## Finding the biaxial strain in the (010) plane that gives GaInS3 (Cmc2_1) the wanted density

At which biaxial strain in the (010) plane does the density of GaInS3 (Cmc2_1) come to 4.28 g/cm³, within 0.01 g/cm³? We answer this with calculations using PET-OMat-S+D3(BJ) in UPET. Calculations were possible only at -1.5, -0.75, 0, +0.75 and +1.5 %.

Our first run is at -0.75 %, and it comes out at 4.24 g/cm³.

The value so far is too low. Since stretching a crystal usually lowers its density, the next setting should lie on the side that corrects this, so we try -1.5 %, which gives 4.28 g/cm³. This run, at -1.5 %, gives 4.28 g/cm³ and meets the target, so we stop after two runs.